### Search among crystals that contain nitrogen for a given band gap

I searched 12 crystals that contain nitrogen for a band gap of 1.209 eV within 0.100 eV. The band gap of each candidate was computed individually with LDA in FLEUR. The geometry of each crystal comes from a prior relaxation with PBE. The following table gives the known mean atomic mass for every candidate.

| candidate | mean atomic mass (u) |
|---|---|
| Al2Ga3N5 (I-4m2) | 33.3 |
| YAl3N4 (Cm) | 28.2 |
| Y2InN3 (Immm) | 55.8 |
| V4CN3 (Pm-3m) | 32.2 |
| HfTi3N4 (Cmmm) | 47.3 |
| ZrTiN2 (Pmmn) | 41.8 |
| HfWN2 (P-6m2) | 97.6 |
| GaAl3N4 (P3m1) | 25.8 |
| RuWN2 (P6_3/mmc) | 78.2 |
| Sc3Al2N5 (C2/m) | 25.9 |
| Y2GaInN4 (I-4m2) | 52.3 |
| ScAlN2 (P-4m2) | 25.0 |

Among crystals that contain nitrogen, a higher mean atomic mass has mostly gone with a smaller band gap in earlier results. This guided the choice of candidates.

I began with Al2Ga3N5, which gave 2.301 eV.

This is too high, so I turned to a crystal with a higher mean atomic mass: Y2InN3, whose mean atomic mass is 55.8 u. It gave 1.183 eV.

This crystal is the one that was sought, and the search ended after two runs.